I wanted to know at which biaxial strain in the (0001) plane the birefringence of B6PN5 (R3) would come to 0.0580, within 0.0040. This was worked out with PBEsol calculations in VASP 6.6.1. For this question, the available settings were -3.6, -2.4, -1.2 and 0 %, and each run used one of these values.

I started at 0 %, which gave 0.0515.

The value from the first run was too low, and that run had been made at one end of the range of settings. This left only settings on one side, and of these −1.2 % was run next, giving 0.0700.

The search stopped with no setting inside the tolerance. Between the neighbouring settings −1.2 % and 0 % the result passed 0.0580, but neither point was near enough. The closest was 0 %, which gave 0.0515. Drawing a straight line between the two results gave roughly −0.4 % for the target.